### Finding a crystal with a set Young's modulus among crystals of two elements

Which of these 11 crystals of two elements has a Young's modulus of 47.40 GPa, within 8.00 GPa? To answer that, the candidates were calculated one at a time with r2SCAN in GPAW.

From earlier calculations, the mean nearest-neighbour distance of each candidate is already known:

| candidate | structure | mean nearest-neighbour distance (Å) |
|---|---|---|
| PdTe2 | Pa-3 | 2.758 |
| HgS | P3_221 | 2.389 |
| YB2 | P6/mmm | 2.173 |
| HgTe | zinc blende | 2.847 |
| ScBi | rock salt | 3.006 |
| NbAs2 | I4/mmm | 2.761 |
| AlPd | CsCl type | 2.648 |
| MgO | zinc blende | 1.979 |
| LiSb | P4/mmm | 3.123 |
| Li3Sc | Cu3Au type | 3.131 |
| InAs | rock salt | 2.841 |

For crystals of two elements, earlier results suggest a trend: the mean nearest-neighbour distance and the Young's modulus tend to move in opposite directions, so those with a larger mean nearest-neighbour distance mostly have a lower Young's modulus. This guides which one to pick.

For the first run I took ScBi, and the result is 91.81 GPa. That is too high, so the next candidate should have a larger mean nearest-neighbour distance: Li3Sc, with a mean nearest-neighbour distance of 3.131 Å. It gives 19.69 GPa. Drawing a straight line through the last two points, the target should lie near a mean nearest-neighbour distance of 3.083 Å. The closest remaining candidate is LiSb at 3.123 Å, which gives 44.14 GPa. This crystal is the answer, since its result is within the tolerance of the target.